Looking for the share of In replaced by Al that puts the bulk modulus of InN (zinc blende) at 191 GPa to within 4 GPa, using PET-OMat-S calculations in UPET. The available settings are limited to 0, 25, 50, 75 and 100 %, and the answer must be sought among these.

Run 1 at 0 % gives 120 GPa.

Since the first run already used an extreme setting and its value was too low, the search can only move one way. 50 % is next and gives 152 GPa.

Still not there, though the direction is right. At 100 % we get 190 GPa.

That is within the tolerance, so the search stops here after three runs.